The volume per atom of Zr2AgC (P6_3/mmc) is to be brought to 16.668 Å³, within 0.020 Å³, by choice of the biaxial strain in the (0001) plane. Runs at several settings are calculated with PBEsol in VASP. Runs can be performed at the following settings only: -1, -0.5, 0, +0.5 and +1 %.

First, 0 % is tried. This gives 16.820 Å³. Because stretching a crystal usually gives it more volume, a value that is too high indicates on which side the next setting should lie. The setting -1 % was taken and yielded 16.605 Å³. The linear estimate from the last two runs is about -0.71 %. At -0.5 %, the closest setting available, 16.712 Å³ is obtained. Between the neighbouring settings -1 % and -0.5 % the target of 16.668 Å³ is crossed, yet neither result falls within the tolerance. The best result, 16.712 Å³, was obtained at -0.5 %. If a straight line is drawn between the two results, 16.668 Å³ is reached at about -0.71 %.

All runs described above are listed in the table below, in the order in which they were carried out.

| strain (%) | volume per atom (Å³) |
|---|---|
| 0 | 16.820 |
| -1 | 16.605 |
| -0.5 | 16.712 |